The aim is to find the pressure at which the mean nearest-neighbour distance of Sc (hcp) comes to 3.150 Å, within 0.005 Å. Calculations with PBEsol in GPAW are used for this. Calculations are possible at 0, 1.5, 3 and 6 GPa and at no other settings.

The first run, at 1.5 GPa, gives 3.139 Å.

It is known that pressure usually brings the atoms closer together. With the current value too low, this points to 0 GPa as the next setting, which gives 3.166 Å.

The settings 0 GPa and 1.5 GPa are adjacent, and the target, 3.150 Å, falls between their results. Neither lies within the tolerance, so the search ends without a match. The nearest result is that of 1.5 GPa, 3.139 Å. Linear interpolation places the target at about 0.9 GPa.